At which biaxial strain in the (001) plane does the band gap of PtSnS4 (C2/m) come to 1.161 eV, within 0.009 eV? Calculations with GLLB-SC, run in GPAW, are used to find out. The crystal structures were relaxed beforehand with PBE+D3(BJ). Results can only be obtained for -1.5, 0, +1.5 and +3 %.

At 0 %, the first calculation gives 1.036 eV. Too low, but with only one point the direction is unclear. A second run at −1.5 % gives 0.993 eV. The change was in the wrong direction. At +1.5 %, on the opposite side, the result is 1.103 eV. A straight line through the last two runs reaches the target at about +3.1 %. The nearest available setting is +3 %, which gives 1.164 eV. As this is within the tolerance around the target, the search ends.